**Tuning the lattice parameter c of ScAuH2F2 (R3m) by pressure**

This study addressed the pressure required for a lattice parameter c of 24.67 Å in ScAuH2F2 (R3m), within 0.10 Å. The lattice parameter c was calculated with PBE+D3(BJ) using VASP 6.6.1. Only the settings 0, 1.5, 3 and 4.5 GPa were available for the calculations.

We started at 0 GPa and obtained 25.78 Å.

Because pressure usually shortens the lattice parameters and the last result was too high, the search proceeded to 3 GPa. This run gave 24.48 Å.

Because the target lay between the results at 0 GPa and 3 GPa, the search continued at 1.5 GPa, which gave 25.00 Å.

The results for 1.5 GPa and 3 GPa, adjacent among the available settings, enclosed the target of 24.67 Å, but both missed the tolerance. With 24.48 Å, 3 GPa was the closer of the two. A linear estimate between them located the target near 2.5 GPa.

All runs described above are listed below in the order in which they were carried out.

```
pressure (GPa)  c (Å)
0               25.78
3               24.48
1.5             25.00
```